This memo reports a search for the pressure at which Al3Pt2 (P-3m1) has a lattice parameter c of 5.1130 Å, to within 0.0060 Å. All runs use MEAM in LAMMPS 22 Jul 2025. Runs are available only at 0, 5, 10 and 15 GPa.

A first calculation at 0 GPa returns 5.1635 Å. The value so far is too high. Since pressure usually shortens the lattice parameters, the next run moves to 10 GPa, which gives 5.0776 Å. Drawing a straight line through the last two results puts the target near 5.9 GPa. At 5 GPa, the nearest setting available, the result is 5.1171 Å. Since this is within tolerance, the search ends after three runs.